We look for the biaxial strain in the (0001) plane at which GeBiSbTe4 (R3m) has an in-plane stress of 1.26 GPa, within 0.10 GPa, using rev-vdW-DF2 in VASP 6.6.1. Only the settings -2, -1, +1 and +2 % are available for runs.

Starting at +1 %, we get 0.66 GPa. Because more stretching needs more tensile stress, a value that is too low calls for +2 % next. This run gives 1.27 GPa. This is within the tolerance, so the search ends here. Interpolation between the runs gives about +1.98 % for exactly 1.26 GPa.